**Pressure as a control on the mean nearest-neighbour distance of CsGaO2 (Fd-3m)**

We sought the pressure at which the mean nearest-neighbour distance of CsGaO2 (Fd-3m) reached 2.1497 Å to within 0.0050 Å, using r2SCAN calculations in VASP. Only the settings 0, 5, 10 and 15 GPa were accessible to the calculations.

Starting at 0 GPa, we obtained 2.2436 Å. 10 GPa came next and gave 2.1773 Å. It was chosen because the value had been too high and pressure usually brings the atoms closer together. Following a straight line through the previous two runs to about 14.2 GPa, we ran at the nearest setting, 15 GPa, and obtained 2.1518 Å. The value was within the tolerance, which ended the search.